# Tuning the electronic permittivity of GeC (P6_3mc) by strain along [0001] under uniaxial stress

At which strain along [0001] under uniaxial stress does the electronic permittivity of GeC (P6_3mc) come to 7.93, to within 0.01? This question is addressed through LDA calculations carried out in the unnamed code. Prior to these calculations, the crystal structures had been relaxed with r2SCAN. Only the settings -4.5, -3, -1.5 and 0 % are open to calculation in the present work.

The initial run was made at 0 % and produced 8.01.
The first run used the setting at one end of the range, and its value came out too high. That leaves only the settings on one side, so −3 % is tried next. It gives 7.88.
A straight line through the last two runs reaches the target at about −1.8 %. The nearest available setting is −1.5 %, which gave 7.93.
This value agrees with the target of 7.93 within the tolerance, and the search ends here.